# Workflow record: lattice parameter a of InSe (P6_3/mmc) controlled by pressure

This search looked for the pressure that brought the lattice parameter a of InSe (P6_3/mmc) to 3.9714 Å, with a tolerance of 0.0030 Å, using PBE+D3(BJ) in GPAW 26.7.0. The workflow allowed runs at 0, 0.5, 1, 1.5 and 2 GPa and at no other settings.

The search began at 0 GPa, which gave 4.0201 Å. At this point the result was too high. It is known that pressure usually shortens the lattice parameters. The search therefore moved to 0.5 GPa, which gave 4.0029 Å. Following a straight line through the last two points, the target was expected at about 1.42 GPa. The next run, at 1.5 GPa, gave 3.9697 Å. This met the tolerance, and no further runs were needed. In total, three runs were made.

Each run from the steps above appears in the table below, listed in the order of execution.

```
pressure (GPa)   a (Å)
0               4.0201
0.5             4.0029
1.5             3.9697
```